To find the pressure at which Ru (hcp) has a shear modulus of 221.01 GPa (within 0.40 GPa), I ran PBEsol calculations in Quantum ESPRESSO 7.5. The set of possible settings is fixed: 0, 1.5, 3 and 4.5 GPa.

The first run, at 0 GPa, gives 214.79 GPa. The first result, taken at the outermost setting, was under the target. The search can only move one way from there, so 1.5 GPa followed, giving 217.80 GPa. A linear estimate from the last two points puts the target near 3.1 GPa. The closest setting that can be run is 3 GPa, and it gives 220.79 GPa. That is within the tolerance, so the search stops here.